At which biaxial strain in the (111) plane does the band gap of C (diamond) reach 5.415 eV, within 0.004 eV? This is determined by calculations with G0W0@PBE in VASP 6.6.1. Geometries: relaxed earlier with PBE. Runs are possible only at the following settings: -1.5, -0.75, +0.75 and +1.5 %.

Run 1, at +0.75 %: 5.334 eV. Below target. To learn the direction, -0.75 % is tried next: 5.407 eV. Not far enough yet. The next run is at -1.5 %: 5.417 eV. The value is within the tolerance, and the search was stopped here, after three runs.